Minimum direct gap of TaNbAl2O8 (Cm) as a function of strain along [100] under uniaxial stress

This entry determines the strain along [100] under uniaxial stress at which TaNbAl2O8 (Cm) attains a minimum direct gap of 3.13 eV, within a tolerance of 0.01 eV. The calculations use PBE and were run in CP2K 2026.2. The crystal structures had previously been relaxed with PBEsol, and these calculations were made on the relaxed structures. The available settings are restricted to 0, +1, +2 and +3 %, and no intermediate values can be computed.

The first run, at +1 %, gives 3.09 eV. This is too low. Since a single run does not show in which direction to proceed, a second run is made at 0 %. It gives 3.13 eV. It agrees with the target of 3.13 eV within the tolerance, which concludes the search.